## The surface energy of AuPt (WC type) as a function of thickness of a film with (11-20) faces

For AuPt (WC type), we seek the thickness of a film with (11-20) faces at which the surface energy equals 1.813 J/m² within 0.008 J/m², using PBEsol calculations in the unnamed plane-wave code. For reference, the available settings are 4.2, 6.9, 9.7 and 12.5 Å, and no others.

We begin at 6.9 Å, which gives 1.702 J/m².

This is too low. One run does not show which way to go, so a second run is made at 4.2 Å. It gives 1.810 J/m². After two runs, the answer is 4.2 Å, where the value is 1.810 J/m², in agreement with the target of 1.813 J/m².